I wanted the biaxial strain in the (010) plane at which Li2PNO2 (Cmc2_1) has a volume per atom of 9.64 Å³, to within 0.02 Å³. To find it, I ran r2SCAN in the unnamed plane-wave code. The only settings available for runs are 0, +1, +2 and +3 %.

I started at +3 %, which gives 9.94 Å³. The result so far is too high. Since stretching a crystal usually gives it more volume, I moved to +2 %, which gives 9.79 Å³. Drawing a straight line through the last two results puts the target near +1.0 %. So next is +1 %, giving 9.65 Å³. That is within the tolerance, so the search ends here.